We seek, among 14 crystals that contain niobium, one whose formation energy is -2.682 eV/atom within 0.100 eV/atom, calculating the formation energy of one candidate at a time with MACE-MPA-0 in MACE 0.3.16.

The table lists the mean nearest-neighbour distance of each candidate as obtained in earlier calculations.

```
candidate,structure,mean nearest-neighbour distance (Å)
TaNbCo8Mo2,P3m1,2.4691
Hf2NbSiC4,P3m1,2.0517
HfNbSiGeO8,I-4m2,1.7734
LaNbPb2O6,Pmm2,2.0966
La3NbO7,Cmcm,2.1777
Ta3Nb3C2S4,P-3m1,2.3713
Nb6AlIn,Pm-3,2.6301
Ti4NbN5,I4/mmm,2.0882
Nb8Sn,I4/mmm,2.8463
NbIn2SbO8,Cm,1.9842
NbMo,P2/m,2.7523
TaNbCo5Ru,Pmm2,2.5889
NbN,I4_1md,2.2319
NbCoRuMo,Pmmm,2.7039
```

The choice is guided by earlier results for crystals that contain niobium, in which those with a larger mean nearest-neighbour distance mostly also have a higher formation energy.

For LaNbPb2O6, the first candidate, the formation energy is -2.324 eV/atom. Too high. Next candidate, smaller in mean nearest-neighbour distance: NbIn2SbO8 (1.9842 Å), with -1.939 eV/atom. The result for NbIn2SbO8 moved away from the target, against the rule of thumb. So mean nearest-neighbour distance is not all that counts. The search continues. Since the last result is too high, the next candidate has a smaller mean nearest-neighbour distance: HfNbSiGeO8, at 1.7734 Å, giving -2.744 eV/atom. The result matches the target -2.682 eV/atom, so this is the crystal looked for. The search stops after three runs.